This entry searches 12 crystals of space group Cmce for one whose formation energy is -0.68 eV/atom to within 0.08 eV/atom. Candidates are calculated one after another with PBE+U, using VASP 6.6.1. The mean atomic mass of every candidate is already known and is listed below.

| candidate | mean atomic mass (u) |
|---|---|
| CsRbCrO3 | 53.1 |
| Ca2NiF6 | 28.1 |
| RbSrCoO3 | 46.7 |
| Sr2NiBi2O6 | 68.0 |
| Mg2VCr2O8 | 25.5 |
| KMnF5 | 27.0 |
| KSrCoO3 | 38.9 |
| Ca2MnF6 | 27.7 |
| Rb2CrO3 | 45.2 |
| EuY4Si2Ge2 | 78.8 |
| KSrMnO3 | 38.3 |
| Cr2Ni3O8 | 31.4 |

Earlier results for crystals of space group Cmce show that those with a higher mean atomic mass mostly have a higher formation energy, and this guides the choice of candidates.

The calculation for Mg2VCr2O8, the first candidate, yields a formation energy of -2.38 eV/atom.

That is too low, so a crystal with a higher mean atomic mass is chosen next: Sr2NiBi2O6, whose mean atomic mass is 68.0 u. It gives -2.03 eV/atom.

To bring the result up, a crystal with a higher mean atomic mass is needed, and EuY4Si2Ge2, with a mean atomic mass of 78.8 u, gives -0.73 eV/atom.

The answer is therefore EuY4Si2Ge2, with -0.73 eV/atom, found in three runs.